Goal: a lattice parameter a of 4.776 Å ± 0.003 Å for TiSi2 (Fddd), by varying the share of Si replaced by Ga. Calculations: PBEsol, VASP 6.6.1. Runs are possible only at 0, 4.17, 6.25 and 25 %.

First, at 4.17 %, the result is 4.770 Å. This is too low. To find the direction, a second run at 0 % gives 4.758 Å. A straight line through the last two runs reaches the target near 6.3 %. The nearest available setting, 6.25 %, gives 4.777 Å. This matches 4.776 Å within the tolerance. The search ends after three runs.